The aim is to find, among 10 crystals of space group C2/m, one with a density of 7.014 g/cm³, within 0.200 g/cm³. Candidates are calculated one by one with rSCAN in VASP. The mean atomic mass is already known for every candidate:

```
candidate,mean atomic mass (u)
Mg2Ge3,53.30
Mg2SiGeO6,24.53
ScInO3,41.55
In3Ag2Sn,113.15
Nb3CN2,53.12
AlInO3,37.96
Cd3Ag2Sn,111.95
W2As3,118.49
Ti7NbN8,33.75
Na2AlGaO4,25.84
```

For crystals of space group C2/m, earlier results show mean atomic mass and density mostly rising together. A higher mean atomic mass therefore points to a higher density.

1. Candidate one is Na2AlGaO4, at 4.398 g/cm³.
2. This is too low, so the next candidate has a higher mean atomic mass: Mg2Ge3, at 53.30 u. It gives 4.615 g/cm³.
3. Too low, so the search moves to a higher mean atomic mass and takes Cd3Ag2Sn (111.95 u), which yields 8.965 g/cm³.

The search closes here. From the results and the rule used to pick candidates, the wanted mean atomic mass lies between 53.30 u and 111.95 u, and none of the untried crystals has a value in that range. Closest so far: Cd3Ag2Sn, with 8.965 g/cm³.